Sought is the share of O replaced by N that brings the lattice parameter c of K2TaSbO6 (P4/mmm) to 7.931 Å, to within 0.001 Å, as calculated with PBEsol in the unnamed plane-wave code. Results can be obtained for 0, 3.33, 8.33 and 16.67 %, and for no other settings.

At 3.33 %, the first run gives 7.937 Å. Too high so far. A second run at 0 %, needed to see the direction, gives 7.931 Å. Here the result meets the target of 7.931 Å within the tolerance, and the search is finished.